Which of 12 crystals of two elements has a density of 9.19 g/cm³, within 0.30 g/cm³? We calculate the density for one candidate at a time, with r2SCAN in GPAW. Here are the candidates with their mean atomic mass, which is already known.

| candidate | structure | mean atomic mass (u) |
|---|---|---|
| GaIn | Aem2 | 92.27 |
| Nb3Ge | Cu3Au type | 87.84 |
| InBr | Cmcm | 97.36 |
| Si7Sn | Amm2 | 39.41 |
| TlCl | CsCl type | 119.91 |
| OsB2 | Pmmn | 70.62 |
| KS | P-62m | 35.58 |
| SiGe | Ama2 | 50.36 |
| Al2Pb | CdI2 type | 87.05 |
| InMo | CsCl type | 105.38 |
| MgH2 | fluorite | 8.77 |
| AlCu | C2/m | 45.26 |

Earlier results give a useful hint, at least for crystals of two elements. The mean atomic masses and densities mostly move together. So a candidate with a higher mean atomic mass likely has a higher density.

1. Si7Sn comes first. It gives 3.00 g/cm³.
2. The result is below the target. We turn to a crystal with a higher mean atomic mass: InMo, at 105.38 u. Its result is 9.83 g/cm³.
3. A straight line through the last two results puts the target at a mean atomic mass of about 99.20 u. Of the crystals left, InBr comes closest, at 97.36 u. It gives 5.02 g/cm³.

So the search comes up empty. The wanted mean atomic mass should sit between 97.36 u and 105.38 u. That follows from the results so far and from the rule that guided the search. But none of the remaining candidates lies in that range. The closest was InMo, with 9.83 g/cm³.